Search over 15 crystals of three elements for a Debye temperature of 143.9 K within 20.0 K. Method: PET-OMat-S in UPET, one candidate per run. Volume per atom for each candidate, from earlier calculations:

| candidate | structure | volume per atom (Å³) |
|---|---|---|
| CuRhO2 | R-3m | 12.0 |
| Zr5TiN6 | Pmmm | 11.8 |
| HfVS4 | Pc | 18.2 |
| ZrWN2 | Pmm2 | 11.2 |
| Co6NiAg | P-6m2 | 11.7 |
| W5Mo2N7 | P-6m2 | 10.3 |
| Hg3Te2S | P3m1 | 33.6 |
| Mg8Si3Ge | Pm-3m | 21.6 |
| Zr2Rh3Mo | R-3m | 17.0 |
| Al2NiCu | Heusler | 12.5 |
| HfV3O8 | Immm | 10.9 |
| NaGaS2 | I4/mcm | 20.8 |
| TaNbTe8 | P422 | 30.0 |
| LiMgSb | P6_3mc | 24.6 |
| Ta3NbC4 | Pm-3m | 11.3 |

Guide: for crystals of three elements, earlier results show a lower Debye temperature mostly where the volume per atom is larger.

Start with Co6NiAg: 413.7 K. Too high, hence LiMgSb, with volume per atom 24.6 Å³, which is larger. It gives 248.7 K. A linear estimate places the target near a volume per atom of 32.8 Å³. Of the remaining candidates, Hg3Te2S (33.6 Å³) is closest and yields 138.0 K. The result meets 143.9 K within the tolerance, and this crystal is the one looked for.